We want to find the strain along [0001] under uniaxial stress at which BN (wurtzite) has a minimum direct gap of 8.191 eV, allowing 0.004 eV either way. Each run is a calculation with PBEsol in VASP. Runs are available at 0, +0.5, +1 and +1.5 % and at no other settings.

Our starting point is 0 %, which gives 8.199 eV. The value from the first run, made at the end of the range, is too high. The remaining settings all lie on one side, so +0.5 % comes next. It yields 8.189 eV. This is within the tolerance of the target, so the search ends here after two runs. An interpolation between the runs puts the exact target of 8.191 eV at about +0.400 %.